Here the pressure is varied until the mean nearest-neighbour distance of ZrSnPb2O6 (R3m) comes to 2.1010 Å, allowing 0.0010 Å either way. Each run is a PET-OMAD-S calculation in UPET. Of all the settings one might want, only 0, 2.5, 5 and 7.5 GPa can actually be computed.

I started at 5 GPa, which gives 2.1068 Å.

Here it helps to recall that pressure usually brings the atoms closer together. The value is currently too high, so the next run uses 7.5 GPa and gives 2.1008 Å.

This result is close enough to 2.1010 Å, and the search ends after two runs.

Exactly 2.1010 Å would lie at about 7.42 GPa, judging by interpolation between the runs.